Using VASP with PBE, the effective electron mass is calculated for one candidate at a time, to find which of 10 crystals that contain titanium has a value of 2.215 mₑ, within 0.080 mₑ. The table below lists the minimum direct gap of each candidate, taken from earlier calculations.

| candidate | structure | minimum direct gap (eV) |
|---|---|---|
| Mg2TiSnO6 | P4/mmm | 2.019 |
| Ti2Pt2SeS7 | Cm | 0.687 |
| TiO2 | C2/m | 2.901 |
| TiSi2SnO8 | P3 | 3.437 |
| Zr3TiO8 | Amm2 | 2.860 |
| ZrTiO4 | P2/c | 2.804 |
| Ti3N2O3 | Cm | 1.718 |
| TiGa2O5 | C2/c | 2.494 |
| Ca2TiSiO6 | P4/mmm | 2.282 |
| Sr2HfTiO6 | Pmm2 | 2.909 |

The choice of candidates was guided by a trend seen in earlier results for crystals that contain titanium: those with a larger minimum direct gap mostly have a larger effective electron mass. The search starts with TiO2, which gives 2.005 mₑ. This is too low, so the next candidate has a larger minimum direct gap: Sr2HfTiO6, with 2.909 eV. It gives 2.174 mₑ. With this value inside the tolerance, this crystal is the one that was looked for.